Among 16 crystals that contain tin, a crystal is sought whose volume per atom lies within 0.5 Å³ of 15.3 Å³. The volume per atom is obtained candidate by candidate from r2SCAN+rVV10 calculations in the unnamed plane-wave code.

The table below gives the known mean atomic mass for every candidate.

```
candidate	structure	mean atomic mass (u)
SnPbF4	P4/nmm	67
Co3Mo3Si2Sn2	Pm	76
HfSnO4	Cmmm	60
BaSrZrSnO6	F-43m	53
SnAsBr	P3m1	91
Ni5Cu4Pd3Sn4	Pmmm	84
LuAuSn	half-Heusler	164
Sn4SeS7	P3m1	65
InCuSn2	P4/mmm	104
GeSn2C5	P3m1	46
MoSnSeS3	P3m1	65
GeSnSe2	Pmc2_1	87
TiNb2SnSe4S4	C2/m	66
NiAgSn	I4/mmm	95
Zn2GeSnO6	R3	42
TiSi3Sn2O12	P2	31
```

The choice among the candidates draws on earlier results for crystals that contain tin, in which those with a higher mean atomic mass mostly also have a larger volume per atom.

The search started from HfSnO4, for which the calculated volume per atom is 12.3 Å³.

The last result is too low, so a crystal with a higher mean atomic mass was taken next: Co3Mo3Si2Sn2, with a mean atomic mass of 76 u. It gave 15.1 Å³.

This crystal is therefore the one sought, and the search is concluded after two runs.